We searched among 14 crystals that contain gallium for one with a minimum direct gap of 1.624 eV, within 0.050 eV, calculating the minimum direct gap with HSE06@PBE in GPAW for one candidate at a time. The crystal structures used in these calculations had been relaxed beforehand with PBEsol.

The known values of the mean atomic mass for the candidates are collected in the following table.

```
candidate    structure  mean atomic mass (u)
Al3GaAs2P2          Pm                  45.3
AlGa2P2N          Imm2                  40.4
Al2GaInAs3P         Pm                  61.8
Ga3InP4          I-42m                  56.0
AlGa6InN8        P-42m                  42.0
Ga5InP6           Pmm2                  54.1
Cs2LiGaH4F2       C2/m                  38.5
Zn2GaAgO4         P2/m                  46.5
AlGa5P6             Pm                  46.8
Al2GaP3             Cc                  36.1
AlGa4InN6         P3m1                  42.1
Al2GaSb3          Imm2                  81.5
AlGa2In3P6        P31m                  58.1
AlGa6InN8           Pm                  42.0
```

Earlier results for crystals that contain gallium link a higher mean atomic mass to a smaller minimum direct gap in most cases, and this tendency served as a guide in choosing among them.

For the first candidate, Al2GaInAs3P, we obtain a minimum direct gap of 1.826 eV.

The value exceeds the target, and we therefore selected Al2GaSb3, whose mean atomic mass of 81.5 u is higher. Its calculation gives 1.602 eV.

For Al2GaSb3, we obtain 1.602 eV, which meets the target, so no further candidates were calculated beyond the two runs already made.